The task is to pick from 15 crystals of space group I4/mmm the one whose volume per atom is 16.24 Å³, to within 0.70 Å³. Each candidate in turn is calculated with PBE, using GPAW 26.7.0. As a guide, here is the known mean atomic mass of every candidate.

```
candidate,mean atomic mass (u)
MoPb2,170
HfVGe,101
Sr2Ca2AsPBr2,65
NiCuIr2,127
Y2Ga5In,80
Al2GaN3,28
CaFe2P2,43
Hf2TiN3,74
Cs5Sr2As3,106
Ta2O5,63
TiGa8,67
HfTi2C3,52
Sn,119
CaCu2P2,46
Hf2Pd,154
```

For crystals of space group I4/mmm, earlier results show that a higher mean atomic mass mostly goes with a larger volume per atom. This guides the choice. The first calculation, for TiGa8, gives a volume per atom of 17.63 Å³. We need to come down, so we choose Ta2O5, whose mean atomic mass is lower, at 63 u. This gives 19.28 Å³. The result for Ta2O5 moved away from the target, against the rule of thumb. So mean atomic mass is not all that counts. The search goes on. Since the value is too high, the next candidate has a lower mean atomic mass. That is CaCu2P2, with 46 u. Its result is 16.04 Å³. So this crystal is the one. The search took three runs.